Identifying, among crystals that contain magnesium, a crystal of given band gap

Which of 10 crystals that contain magnesium has a band gap of 3.4 eV, within 0.1 eV, is determined by calculating the band gap of one candidate at a time with PBE in ABINIT. The mean atomic mass of each candidate is already known and is listed below.

| candidate | mean atomic mass (u) |
|---|---|
| MgZnO2 (Cm) | 30.4 |
| MgH2 (Pbcn) | 8.8 |
| MgAlGaO4 (R3m) | 26.4 |
| MgZnSi2N4 (Pc) | 25.2 |
| MgZn2O3 (Cm) | 33.8 |
| MgTiO3 (R-3) | 24.0 |
| MgSe (wurtzite) | 51.6 |
| MgCu2 (cubic Laves) | 50.5 |
| Mg2AsF (R3m) | 35.6 |
| MgH2 (rutile) | 8.8 |

Among crystals that contain magnesium, a higher mean atomic mass has in earlier results mostly gone with a smaller band gap, and the choice is made accordingly.

Starting with MgZnO2, the calculated band gap is 1.9 eV.

With the value too low, the next choice is MgH2 (Pbcn), whose mean atomic mass of 8.8 u is lower. The calculation gives 3.6 eV.

As the result lies above the target, MgZnSi2N4 is chosen next for its higher mean atomic mass of 25.2 u. It yields 3.4 eV.

With this result the target of 3.4 eV is met within the tolerance, and the search among the crystals ends here.